Calculations with TPSS in Quantum ESPRESSO are made, one candidate after another, to find which of 10 crystals of three elements reaches an effective hole mass of 0.5 mₑ within 0.1 mₑ. Structural relaxation preceded these calculations and was carried out with PBEsol. Listed below is the band gap of each candidate, as found in earlier calculations.

```
candidate     structure  band gap (eV)
RbBr2F           P4/mmm           1.80
ZrSiC2           P6_3mc           0.83
ZrSiC2               Cm           0.44
Li2P2C           I4/mmm           1.01
SrHF       half-Heusler           5.13
Zr3Si3N8             R3           2.59
Y3Si6N11           P4bm           3.16
CaHF       half-Heusler           5.20
BaClF            P4/nmm           5.65
Na3BrCl2          P-3m1           4.65
```

The choice follows a trend seen in earlier results for crystals of three elements, in which a larger band gap mostly goes with a larger effective hole mass.

Starting with CaHF, one obtains an effective hole mass of 2.2 mₑ. The value lies above the target. The search therefore turns to Y3Si6N11, whose band gap of 3.16 eV is smaller, and obtains 1.5 mₑ. As the result exceeds the target, the next candidate should have a smaller band gap. RbBr2F, with 1.80 eV, gives 1.7 mₑ. The calculation for RbBr2F does not follow the rule of thumb, as the result moves away from the target. Other factors besides the band gap are evidently involved, and further candidates are considered. Since the value is too high, ZrSiC2 (Cm) is calculated next, its band gap (0.44 eV) being smaller. The result is 0.5 mₑ. This crystal is the one sought, and the search concludes after four runs.